This search seeks the biaxial strain in the (001) plane at which the density of Mn3Ni2Si (Fd-3m) equals 6.83 g/cm³ within 0.01 g/cm³, computed with MACE-MPA-0 in MACE. Calculations are available only at 0, +0.5, +1 and +1.5 %.

The run at 0 % returns 6.86 g/cm³. The value is too high. Since stretching a crystal usually lowers its density, the next setting is +0.5 %, which gives 6.83 g/cm³. This meets the target of 6.83 g/cm³ within tolerance, ending the search after two runs.